## Selecting among crystals that contain silver by maximum atomic spin moment

Which of 8 crystals that contain silver reaches a maximum atomic spin moment of 1.06 μB, within 0.10 μB? Candidates are calculated one after another with r2SCAN+rVV10 in the unnamed plane-wave code.

Earlier calculations provide the following volumes per atom for the candidates.

| candidate | volume per atom (Å³) |
|---|---|
| Al2CoAg (P4/mmm) | 13.7 |
| CrAgTe2 (R3m) | 25.8 |
| MnAg2Sn (Heusler) | 18.1 |
| Ag2ReCl6 (R-3) | 22.5 |
| KMnAgCl6 (P312) | 26.8 |
| TmInAg2 (Heusler) | 20.6 |
| GdAg (CsCl type) | 23.9 |
| NiAgO2 (R-3m) | 11.2 |

Among crystals that contain silver, a larger volume per atom has mostly gone with a larger maximum atomic spin moment in earlier results. The search uses this to choose candidates. Starting with KMnAgCl6, the calculated maximum atomic spin moment is 3.06 μB. TmInAg2 follows, chosen for its smaller volume per atom of 20.6 Å³. Result: 1.56 μB. Estimating linearly, the target corresponds to a volume per atom of about 18.5 Å³. MnAg2Sn, at 18.1 Å³, is run next and gives 4.24 μB. MnAg2Sn does not follow the rule of thumb. Its result moved away from the target, so volume per atom alone does not decide. To bring the value down, NiAgO2 (volume per atom 11.2 Å³, so smaller) is tried: 0.99 μB. The result lies within the tolerance, so the search stops at this crystal.